To answer at which biaxial strain in the (0001) plane the minimum direct gap of Ga2TeSe (R3m) reaches 1.1 eV within 0.1 eV, runs with r2SCAN in GPAW are carried out. Structural relaxation had already been done with r2SCAN+D3(BJ), and the calculations use those structures. Within this work, runs are possible at -3.6, -2.4, -1.2 and 0 % and at no other settings.

The first run, at −2.4 %, gives 1.4 eV. One run does not reveal in which direction a lower value lies, so a second run is made at −3.6 %. The result is 1.5 eV. The last step went the wrong way, so the next run is at −1.2 %, on the other side. It gives 1.1 eV. The tolerance is satisfied at this point, which concludes the search.